Density of InBN2 (R3m) as a function of pressure

Using PBEsol in VASP, I searched for the pressure at which InBN2 (R3m) has a density of 6.222 g/cm³, within 0.020 g/cm³. The answer has to come from runs at 0, 2.5, 5 and 10 GPa, as I cannot run at any other setting.

I started at 0 GPa, which gives 6.125 g/cm³. So far the value is too low. Since pressure raises the density, I moved to 5 GPa, which gives 6.296 g/cm³. A straight line through the two latest runs points to about 2.8 GPa. The nearest available setting is 2.5 GPa, where I obtained 6.212 g/cm³. The result meets the target of 6.222 g/cm³ within the tolerance, so the search ends after three runs.